Which of the 10 crystals with the rock-salt structure has a density of 8.00 g/cm³? A result within 0.30 g/cm³ is accepted, and the density is obtained for each candidate separately from N12 calculations in VASP 6.6.1.

For all candidates, the mean atomic mass is known in advance. The values are as follows.

\begin{tabular}{lr}
\hline
candidate & mean atomic mass (u) \\
\hline
PbO & 111.60 \\
GaN & 41.87 \\
PbTe & 167.40 \\
CaO & 28.04 \\
TaC & 96.48 \\
SrO & 51.81 \\
PbSe & 143.09 \\
AlN & 20.49 \\
BeO & 12.51 \\
BaO & 76.66 \\
\hline
\end{tabular}

The selection is guided by earlier results for crystals with the rock-salt structure, in which a higher mean atomic mass mostly accompanies a higher density. AlN is calculated first. The result is 4.24 g/cm³. As the result is too low, BaO is taken next, its mean atomic mass of 76.66 u being higher. The calculation gives 6.12 g/cm³. The linear estimate from the last two results is a mean atomic mass of about 132.83 u. Since PbSe, at 143.09 u, is the closest candidate remaining, it is calculated next, giving 8.20 g/cm³. This crystal meets the target within the tolerance, and no further candidates are examined after three runs.